### The maximum zone-centre phonon frequency without LO shift of MgCl2 (single layer) as a function of the biaxial strain in its plane

For MgCl2 (single layer), the goal is a maximum zone-centre phonon frequency without LO shift of 397 cm⁻¹ within 1 cm⁻¹, and HSE06 calculations in VASP 6.6.1 are used to find the biaxial strain in its plane that achieves it. Only the settings -0.5, 0, +0.5 and +1 % were available for the calculations, and any answer must be drawn from them.

Starting at +0.5 %, the calculation returns 393 cm⁻¹.

Since the value is too low and one point gives no direction, we try −0.5 % next, which yields 402 cm⁻¹.

Following a linear estimate of about +0.06 % from the last two runs, we take the closest available setting, 0 %, which gives 397 cm⁻¹.

The result falls within the tolerance, which ends the search after three runs.